Which of 13 crystals that contain gallium has a minimum direct gap of 4.138 eV, within 0.100 eV? We calculate the minimum direct gap with LDA in FLEUR, one candidate after another. We use crystal structures that were relaxed beforehand with PBE. We start from the known mean atomic mass of the candidates, listed below.

| candidate | structure | mean atomic mass (u) |
|---|---|---|
| SrGaGeH | P3m1 | 57.7 |
| GaAlP2 | P3m1 | 39.7 |
| AlGa6N7 | C2/m | 38.8 |
| Sc2GaN3 | Immm | 33.6 |
| AlGa2N3 | P-3m1 | 34.7 |
| ScGaN2 | R-3m | 35.7 |
| LuAl2GaO6 | R3 | 39.5 |
| AlGa2As3 | P3m1 | 65.2 |
| Sc3Al4GaN8 | R-3m | 26.5 |
| ScAl2GaO6 | R3 | 26.5 |
| GaN | NiAs type | 41.9 |
| ScAlGaN3 | Imm2 | 30.6 |
| Ga3InP4 | R3m | 56.0 |

For crystals that contain gallium, earlier results link a higher mean atomic mass to a mostly smaller minimum direct gap, and the search relies on this link. The search starts at ScGaN2, whose minimum direct gap is 2.605 eV. The value falls short of the target, so we move to ScAl2GaO6, whose mean atomic mass of 26.5 u is lower. It gives 4.102 eV. The result matches the target within the tolerance, which identifies this crystal as the one sought.